### Finding the thickness of a hydrogen-capped film with (0001) faces that gives Si (P6_3/mmc) its wanted minimum direct gap

We ask at which thickness of a hydrogen-capped film with (0001) faces the minimum direct gap of Si (P6_3/mmc) reaches 1.220 eV, within 0.030 eV, and answer this with calculations using WC in GPAW. We take the geometries from an earlier relaxation with PBE. We restrict the runs to 6.4, 9.5, 12.7 and 15.9 Å, and no intermediate settings are computed.

The first run, at 15.9 Å, gives 1.126 eV. Because the opening run already sits at the end of the range and falls short of the target, the search can only continue in one direction. The next run uses 12.7 Å and yields 1.206 eV. With this result inside the tolerance, the search concludes.